### Screening crystals of space group Pmmm that contain silicon for a target density of states near the Fermi level

Which of 9 crystals of space group Pmmm that contain silicon has a density of states near the Fermi level of 0.575 states/eV per atom, within 0.004 states/eV per atom? We calculate the density of states near the Fermi level one candidate at a time with PBE in FLEUR. The crystal structures used here had been relaxed beforehand with a different method, PBEsol.

For each candidate, the mean atomic mass is already available, as shown in the following table.

```
candidate,mean atomic mass (u)
Zn3Pt3Si2,104.69
HfTiSiGe,81.77
ZrTi2MoSi4,49.41
ZrHfNb2Si4,70.98
Zr2HfTaSi4,81.78
ZrTi3Si4,43.40
Ti2SiGe,49.11
HfNb3Si4,71.19
TiNbSiGe,60.37
```

Previous results for crystals of space group Pmmm that contain silicon suggest that their density of states near the Fermi level mostly falls as the mean atomic mass rises, being lower where the mean atomic mass is higher. This relation guided which candidates were tried.

1. Starting with TiNbSiGe, the calculated density of states near the Fermi level is 0.547 states/eV per atom.
2. The result is below the target, so ZrTi2MoSi4, with a lower mean atomic mass of 49.41 u, is calculated next and gives 0.507 states/eV per atom.
3. Against the rule of thumb, the step to ZrTi2MoSi4 moved the result away from the target. The mean atomic mass is therefore not all that matters, and we carry on. With the result too low, the search moves to ZrTi3Si4, whose mean atomic mass of 43.40 u is lower, and obtains 0.575 states/eV per atom.

The search thus ends with this crystal as the one that was sought.